We asked at which biaxial strain in the (010) plane the band gap of Si2N2O (Cmc2_1) reaches 4.63 eV, to within 0.03 eV, and answered this with PBE calculations in Quantum ESPRESSO. Before these calculations, the structures were relaxed with a different method, PBEsol. Only the settings -1.2, 0, +1.2 and +2.4 % are accessible in these calculations.

The search begins at 0 %, with a result of 5.05 eV.

This lies above the target. To learn in which direction the value changes, a second run was made at +1.2 %, giving 4.84 eV.

Fitting a straight line to the last two points gives an estimate of about +2.4 %. The next run is at the nearest available setting, +2.4 %, and gives 4.61 eV.

This value is close enough to the target of 4.63 eV, and no further runs are needed.